# Screening films with (110) faces for a chosen value of electron affinity

We search 14 films with (110) faces for an electron affinity of 2.63 eV, within 0.08 eV, calculating one candidate at a time with LDA in CP2K 2026.2. From earlier calculations, the band gap of each candidate is already known, and the values are listed below.

| candidate | crystal structure | film | band gap (eV) |
|---|---|---|---|
| SiGe(110) | zinc blende | 11.8 Å, H-capped | 0.9 |
| InAgSe2(110) | I-42d | 8.6 Å | 1.0 |
| SiC(110) | zinc blende | 6.2 Å, H-capped | 2.5 |
| YPO4(110) | I4_1/amd | 9.7 Å | 4.8 |
| ZrO2(110) | I4_1/amd | 7.1 Å | 3.2 |
| PbSnS2(110) | P4/mmm | 11.8 Å | 0.9 |
| ZrNiSn(110) | half-Heusler | 4.3 Å | 0.3 |
| SnSe(110) | rock salt | 12.6 Å | 0.3 |
| InAs(110) | zinc blende | 6.5 Å | 0.3 |
| BP(110) | zinc blende | 19.2 Å | 0.3 |
| Na2Se(110) | antifluorite | 9.7 Å | 1.9 |
| CsKO(110) | half-Heusler | 7.0 Å | 0.8 |
| Ga3AsN2(110) | Cmc2_1 | 10.3 Å | 1.2 |
| Pb5SeS4(110) | I4/mmm | 8.8 Å | 0.7 |

Among films with (110) faces, a larger band gap has mostly gone together with a smaller electron affinity in earlier results. This trend, which we apply only within films with (110) faces, guides our choice.

1. The first candidate is PbSnS2(110), whose electron affinity comes out at 3.56 eV.
2. The result is too high, so we pick Na2Se(110), which has a larger band gap of 1.9 eV. Its calculation gives 2.87 eV.
3. Taking the last two results as points on a straight line places the target at a band gap near 2.2 eV. With 2.5 eV, SiC(110) is the nearest remaining candidate. It gives 2.67 eV.

The search is thus finished after three runs, since this crystal is the one we set out to find.